We ask at which biaxial strain in the (0001) plane the mean nearest-neighbour distance of ZnCdSeS (P3m1) reaches 2.437 Å, within 0.001 Å, and answer this with PET-OMAD-S calculations in UPET. Calculations are available only at the following settings: -3, -2, -1 and 0 %.

At 0 %, the initial run returns 2.448 Å. The current value is too high, and the physics offers a clear guide here: stretching a crystal usually moves its atoms apart. Following this, the search turns to -1 %, where the value is 2.443 Å. A straight line through the last two runs reaches the target at about -2.2 %. The nearest available setting is -2 %, which gives 2.437 Å. The value falls within the tolerance, and the search stops here, having used three runs.